Out of 11 crystals of space group Cmmm, we want the one with a maximum instantaneous d-shell moment of 4.0 μB, within 0.1 μB. Candidates are calculated in turn with PBEsol+DMFT, using w2dynamics. We used structures already relaxed with PBEsol and did not relax them again. The calculations assume a paramagnet at 600 K. The table shows the maximum lasting d-shell moment of every candidate, taken from earlier calculations.

| candidate | max. lasting moment of a d shell (μB) |
|---|---|
| Al3FeNi4 | 2.338 |
| TiVO4 | 0.888 |
| BaMn3O4 | 4.735 |
| MnPt5 | 3.905 |
| Cr5Co | 0.851 |
| CrPt5 | 3.151 |
| Zn2CdCo6Si3 | 0.164 |
| MnPt7 | 3.913 |
| V2ZnAl5 | 0.389 |
| Cr5Ni | 0.571 |
| MnIr5 | 1.693 |

Earlier results for crystals of space group Cmmm show that those with a larger maximum lasting d-shell moment mostly have a larger maximum instantaneous d-shell moment. We use this to choose the next candidate.

The first candidate is BaMn3O4, and its maximum instantaneous d-shell moment comes out as 4.8 μB.

Since that is too high, we choose MnPt7, with a smaller maximum lasting d-shell moment of 3.913 μB, and obtain 4.0 μB.

The search stops with this crystal, since it is the one we were looking for.